An electron affinity of 4.591 eV, within 0.040 eV, is sought among 11 sheets that contain tellurium. Candidates are calculated one after another with r2SCAN+D3(BJ) in GPAW. The band gap of every candidate is known from earlier calculations. It is listed in the following table.

```
candidate                       form  band gap (eV)
BiSb5Te9                single layer          0.936
AlGaTe2                     2 layers          1.708
Sn3TeSe8                    2 layers          0.340
WMoTeSe3                    2 layers          1.053
HfTeSe       turned 180°, Se over Hf          0.171
CrSiTe3                 single layer          0.795
GaIn5Te3Se3             single layer          1.902
BiSb3Te6                    2 layers          0.675
MoTe4Br                 single layer          1.293
Ga2In4TeSe5             single layer          1.524
Bi2TeSe2                single layer          1.464
```

Earlier results for sheets that contain tellurium suggest a rule. A larger band gap mostly comes with a smaller electron affinity. Candidates were chosen with this in mind.

1. The search begins with Sn3TeSe8, which gives 5.409 eV.
2. The result is above the target. So the next candidate has a larger band gap: MoTe4Br, at 1.293 eV. It gives 4.053 eV.
3. A linear estimate from the last two results gives a band gap of about 0.915 eV. The closest remaining crystal is BiSb5Te9, at 0.936 eV. Its result is 4.191 eV.
4. This is too low. A crystal with a smaller band gap is next. This is BiSb3Te6, with a band gap of 0.675 eV. It gives 4.267 eV.

Of the values computed in four runs, the one for BiSb3Te6 (4.267 eV) came closest. By those results and the search rule, the wanted crystal should have a band gap between 0.340 eV and 0.675 eV. No untried candidate falls there, so the search ends without a result.